**Adjusting the share of Ga replaced by Al to reach a set volume per atom in Ga5Sb2As3 (R3m)**

The share of Ga replaced by Al at which the volume per atom of Ga5Sb2As3 (R3m) attains 25.97 Å³, within 0.02 Å³, was located by means of MACE-MPA-0 calculations in MACE 0.3.16. Runs are available at 0, 40, 60, 80 and 100 % and at no other settings.

The search started at 60 %, where the value obtained was 25.85 Å³.
The value is too low, and one point alone does not indicate the direction of the trend. A second run at 100 % gave 25.68 Å³.
A linear estimate based on the last two runs places the target near 32 %. We therefore calculated at 40 %, the closest available setting, and obtained 25.97 Å³.
With this value inside the tolerance, the search was concluded.

The table below lists all runs described above in the order in which they were carried out.

```
share replaced (%)	volume per atom (Å³)
60	25.85
100	25.68
40	25.97
```